### Tuning the band gap of Si2GeSnO8 (Cmm2) by strain along [100] under uniaxial stress

For Si2GeSnO8 (Cmm2) I looked for the strain along [100] under uniaxial stress that gives a band gap of 2.35 eV, accepting a deviation of up to 0.01 eV. The calculations were done with PBEsol in Quantum ESPRESSO 7.5. Runs are available only at 0, +1.2, +2.4 and +3.6 %.

At 0 % the result is 2.43 eV.

The first run was at the end of the setting range, and its value was too high. With only one direction left, I moved to +1.2 %, which gave 2.35 eV.

The run at +1.2 % gives 2.35 eV and meets the target. In total I needed two runs.